At what biaxial strain in the (001) plane does the Young's modulus of MgZnO2 (P4/mmm) reach 253 GPa, within 2 GPa? We answer this with PBEsol calculations in Quantum ESPRESSO 7.5. Pick from -1.2, 0, +1.2 and +2.4 %. Those are the only settings we can run.

First run: at 0 %, we get 243 GPa. Too low. We do not yet know which way the setting should move. A second run at -1.2 % gives 254 GPa.

The search ends here, after two runs, since this result meets the target within the tolerance. An interpolation between the runs puts exactly 253 GPa at roughly -1.09 %.